To settle which share of Sb replaced by Se yields a lattice parameter b of 3.69 Å for TaNbSb2 (Imm2), within 0.01 Å, a series of PBE calculations was run in CP2K. Because runs can only be performed at 0, 5.56, 10 and 25 %, the question comes down to choosing among these settings.

A first calculation at 0 % yields 3.76 Å. The search began at the edge of the range, where the result turned out too high. That narrowed the options to settings on one side only, and the following run, with 10 %, gives 3.73 Å. A linear estimate from the last two runs points to roughly 23.3 %, so the next run uses the nearest available setting, 25 %, and yields 3.69 Å. This result is close enough to the target of 3.69 Å, and the search stops.